The aim is to find the share of Sn replaced by Ge at which Sn4AsS2Cl (Pm) has a volume per atom of 25.0 Å³, within 0.2 Å³. The volume per atom is calculated with rev-vdW-DF2 in Quantum ESPRESSO 7.5. Calculations are available only at 0, 25, 50, 75 and 100 %.

The search begins at 100 %, with a result of 22.2 Å³.

The value from the first run, at the end of the range, is too low. The search therefore continues on the one remaining side with 75 %, which yields 23.6 Å³.

A straight line through the two latest runs meets the target at roughly 50 %. The next run is therefore at 50 %, the nearest available setting, giving 24.3 Å³.

From a linear estimate through the last two points, the target lies at about 25 %. The run at the nearest available setting, 25 %, gives 25.1 Å³.

This meets the target of 25.0 Å³ within the tolerance, and no further runs are needed.